## The formation energy of crystals of three elements and a search for a set value

We search 10 crystals of three elements for a formation energy of −1.3920 eV/atom, allowing 0.0800 eV/atom. One candidate at a time is calculated with r2SCAN in VASP 6.6.1.

Table: mean nearest-neighbour distance for each candidate, taken from earlier calculations.

```json
[
  {"candidate": "TiGa5Fe2 (I4/mmm)", "mean nearest-neighbour distance (Å)": 2.63},
  {"candidate": "SrSn2As2 (R-3m)", "mean nearest-neighbour distance (Å)": 2.87},
  {"candidate": "Zr4C3N (Pm-3m)", "mean nearest-neighbour distance (Å)": 2.34},
  {"candidate": "MgCrO4 (I4_1/amd)", "mean nearest-neighbour distance (Å)": 1.72},
  {"candidate": "Ge3TeSe2 (C2/c)", "mean nearest-neighbour distance (Å)": 2.77},
  {"candidate": "V2AlO4 (spinel)", "mean nearest-neighbour distance (Å)": 1.87},
  {"candidate": "Ga2SbAs (R3m)", "mean nearest-neighbour distance (Å)": 2.52},
  {"candidate": "Ti2SiGe (Pmc2_1)", "mean nearest-neighbour distance (Å)": 2.52},
  {"candidate": "Au12Pb3Sb (Fmm2)", "mean nearest-neighbour distance (Å)": 2.86},
  {"candidate": "AgInTe2 (I-42d)", "mean nearest-neighbour distance (Å)": 2.80}
]
```

Among crystals of three elements, a larger mean nearest-neighbour distance mostly goes with a higher formation energy, as earlier results show. The search uses this to pick candidates.

For the first candidate, Ti2SiGe, the result is −0.7054 eV/atom. Above the target: the next choice is Zr4C3N, with a smaller mean nearest-neighbour distance of 2.34 Å, giving −1.3530 eV/atom. Zr4C3N reaches the target, at −1.3530 eV/atom, after two runs in total.